This search looks for a crystal with a volume per atom of 10.527 Å³, within 0.500 Å³, among 12 crystals of space group P-6m2. Each candidate in turn gets a rev-vdW-DF2 calculation in Quantum ESPRESSO 7.5. For all candidates, the mean atomic mass is available beforehand, as listed below.

```
candidate	mean atomic mass (u)
BeSiAs2	46.74
ReTeSe	130.93
MoBiI	143.94
NbWP2Br2	83.08
HfMoPb2S4	102.14
B4PN3	14.53
GaBAsN	42.37
WPCl	83.42
ZrMoS4	52.57
MoTeSe	100.84
B6PN5	13.82
TiMo3S8	49.35
```

The search draws on earlier results for crystals of space group P-6m2, which show that a higher mean atomic mass mostly comes with a larger volume per atom.

First, we calculate BeSiAs2 and obtain 17.981 Å³. Too high, so we turn to B6PN5, whose mean atomic mass of 13.82 u is lower. It gives 10.184 Å³. The search therefore ends with this crystal as the one sought.